The task is to find the biaxial strain in the (001) plane that puts the volume per atom of CsTlCl3 (Fm-3m) at 34.84 Å³, with a tolerance of 0.08 Å³. We calculate with SevenNet-l3i5, using SevenNet. The available settings are -3, -2, -1 and 0 %. There are no runs at any other setting.

The first run is at 0 % and gives 36.55 Å³. We know that stretching a crystal usually gives it more volume. With the current value too high, that points to -2 %, and the run there gives 35.42 Å³. Draw a straight line through the last two points: it hits the target near -3.0 %. We take -3 %, the closest setting, and get 34.87 Å³. -3 % gives 34.87 Å³, which meets the target of 34.84 Å³. That took three runs.

Here are all the runs from above, in the order they were done.

| strain (%) | volume per atom (Å³) |
|---|---|
| 0 | 36.55 |
| -2 | 35.42 |
| -3 | 34.87 |